# Crystals that contain cadmium screened by effective electron mass

Starting from 9 crystals that contain cadmium, candidates were calculated one by one with PBEsol in VASP 6.6.1 to find one with an effective electron mass of 0.438 mₑ, within 0.020 mₑ.

Before the search, the minimum direct gap of each candidate was already known from earlier calculations:

| candidate | structure | minimum direct gap (eV) |
|---|---|---|
| Be3CdSe3S | R3m | 2.522 |
| Cd2B2O5 | P-1 | 2.552 |
| MgCdS2O8 | Amm2 | 4.196 |
| SrCdS2O8 | Amm2 | 3.340 |
| Li2Ta2CdO7 | I4/mmm | 2.318 |
| CdS | P3m1 | 1.020 |
| Cd4TeSe2S | P-42m | 0.433 |
| Cd2Sb2O7 | Fd-3m | 0.690 |
| CdSiP2 | I-42d | 1.246 |

The choice of the next candidate was guided by earlier results for crystals that contain cadmium: in these, a larger minimum direct gap was mostly found together with a larger effective electron mass. First, SrCdS2O8 was calculated, giving 0.520 mₑ. Being too high, this pointed to a crystal with a smaller minimum direct gap. The choice was Cd2B2O5, with 2.552 eV, and it gave 0.425 mₑ. This crystal met the target of 0.438 mₑ and was therefore the one sought.